The question was which of 12 crystals that contain indium has a band gap of 2.3 eV, within 0.1 eV. The band gap was calculated with HSE06 in VASP, for one candidate at a time. The calculations were done on structures that had previously been relaxed with r2SCAN.

For each candidate, the mean atomic mass, which was known beforehand, is given in the following table.

| candidate | structure | mean atomic mass (u) |
|---|---|---|
| YSc2In2N5 | Imm2 | 47.8 |
| Sc2GaInN4 | Cm | 41.3 |
| Al3InO6 | C2/m | 29.2 |
| GaInAsN | R3m | 68.4 |
| Cs2InAgBr6 | Fm-3m | 96.8 |
| In5Sb3P2 | Imm2 | 100.1 |
| In4Cu4Se7S | Imm2 | 81.1 |
| Sr2TaInO6 | P4/mmm | 56.7 |
| AlInP2 | Pmn2_1 | 50.9 |
| ZnAlInO4 | Imma | 38.7 |
| GaInS3 | P6_3/mmc | 56.1 |
| Ga2InAs2P | Imm2 | 72.5 |

Earlier results for crystals that contain indium show that those with a higher mean atomic mass mostly have a smaller band gap, and this was used to guide the choice of candidates.

1. The first candidate taken was GaInAsN, and its band gap came out as 0.0 eV.
2. To bring the result up, Al3InO6 was taken next, as its mean atomic mass of 29.2 u is lower. It gave 5.0 eV.
3. A straight line through the last two results puts the target at a mean atomic mass of about 50.4 u. Of the candidates left, AlInP2 comes nearest (50.9 u), and it gave 2.3 eV.

The tolerance is met, so this is the crystal that was being looked for.